For AlBiO3 (R3c), we look for the strain along [0001] under uniaxial stress that gives a minimum direct gap of 5.049 eV (within 0.010 eV). Calculations with GLLB-SC in GPAW 26.7.0 will tell us. The structures used here were not relaxed with the same method. They had been relaxed with PBEsol first. Our choice is limited to -2.4, -1.2, 0, +1.2 and +2.4 %. Any other setting is outside what we can compute.

We start at 0 %. The result is 5.105 eV. That is too high. One run does not tell us which way to go. So we make a second run, at +2.4 %. It gives 5.212 eV. A linear estimate gives about -1.3 %. We pick -1.2 %, the closest available setting. The run gives 5.049 eV. This is within the tolerance, and the search ends. In total we made three runs.